Which of the 16 crystals that contain arsenic has an estimated Vickers hardness of 3.50 GPa, to within 0.10 GPa? The estimated Vickers hardness is calculated for one candidate at a time with MACE-MPA-0 in MACE 0.3.16. Values of formation energy from earlier calculations are available for all candidates:

```
candidate           formation energy (eV/atom)
AlIn2As2P (P3m1)                       -0.3002
Al6Ga2As7P (Cm)                        -0.4657
GaAlAs2 (P3m1)                         -0.4202
Al2GaIn3As4P2 (C2)                     -0.3391
In4SbAsP2 (P-4m2)                      -0.1869
AlGaInAs3 (Imm2)                       -0.3428
Al3B2Sb4As (Imm2)                       0.1418
GaIn5Sb3As3 (Cm)                       -0.1661
AlGa4As5 (R3m)                         -0.3791
Al3In2As4N (Cm)                        -0.3354
Al3In2As3P2 (Imm2)                     -0.4057
B4As3P (P-43m)                         -0.1201
Al2In2SbAs3 (Amm2)                     -0.2768
In4As3P (Pc)                           -0.2441
GaIn2SbAs2 (I-4m2)                     -0.1992
GaIn3Sb2As2 (P3m1)                     -0.1552
```

For crystals that contain arsenic, earlier calculations indicate that a lower estimated Vickers hardness mostly accompanies a higher formation energy. The candidates are ranked accordingly.

First, Al6Ga2As7P is calculated, giving 5.42 GPa. The result lies above the target. We therefore move to a higher formation energy and try Al2GaIn3As4P2 (-0.3391 eV/atom), which gives 4.28 GPa. A linear estimate from the last two results suggests a formation energy of roughly -0.2525 eV/atom. The nearest remaining candidate is In4As3P, at -0.2441 eV/atom, which yields 3.43 GPa. This is the crystal the search was looking for, so it ends here.